To find which of 10 crystals that contain carbon has an effective hole mass of 2.5 mₑ within 0.1 mₑ, I calculated the effective hole mass for one candidate at a time with HISS in the unnamed code. Before these calculations, the structures had been relaxed with a different method, HSE06+D3.

For each candidate, the minimum direct gap is known from earlier work. The table lists them.

\begin{tabular}{lrr}
\hline
candidate & structure & minimum direct gap (eV) \\
\hline
H4SeCN2 & Pmc2\_1 & 4.47 \\
H3C4S2NO & P-1 & 2.35 \\
CS2 & Pbcn & 4.46 \\
TeH27C17 & P-1 & 3.21 \\
H4CN2O & P-42\_1m & 7.48 \\
H4SeC7 & Pbca & 3.63 \\
CO2 & Cmce & 9.78 \\
SeCO & R3m & 5.90 \\
H27SeC17 & P-1 & 3.75 \\
H4CSN2 & P2\_1/c & 6.15 \\
\hline
\end{tabular}

A rule of thumb from earlier work on crystals that contain carbon: where the minimum direct gap is larger, the effective hole mass is mostly larger. This guides the choice here. I started with H4CN2O, which gives 4.6 mₑ. That is too high, so the next candidate should have a smaller minimum direct gap: H4SeC7, with 3.63 eV. It gives 1.6 mₑ. A straight line through the last two results puts the target at a minimum direct gap of about 4.79 eV. Of the remaining candidates, H4SeCN2 comes nearest (4.47 eV), and it gives 1.1 mₑ. With H4SeCN2 the value went the wrong way, which shows that the minimum direct gap is not the only factor. We are below the target, so I chose H4CSN2, which has a larger minimum direct gap (6.15 eV). The calculation gives 2.8 mₑ. Fitting a straight line to the last two results gives a minimum direct gap of about 5.85 eV. The remaining candidate closest to that is SeCO (5.90 eV), and it comes out at 2.6 mₑ. So this crystal is the one, found after five runs.